Finding the strain along [001] under uniaxial stress that gives LaSn3 (Cu3Au type) a target volume per atom

Which strain along [001] under uniaxial stress brings the volume per atom of LaSn3 (Cu3Au type) to 26.54 Å³, within 0.01 Å³? Calculations with PBEsol in VASP 6.6.1 can answer this. It should be said that the calculations are restricted to 0, +0.75, +1.5 and +2.25 %.

At 0 %, the calculation gives 26.48 Å³.
Because stretching a crystal usually gives it more volume, and the current value is too low, the appropriate next step is +1.5 %. The run there gives 26.61 Å³.
Drawing a straight line through the two most recent points puts the target near +0.69 %, so the next run is at +0.75 %, the closest setting available, and it yields 26.54 Å³.
This agrees with 26.54 Å³ within the tolerance, so no further runs are needed.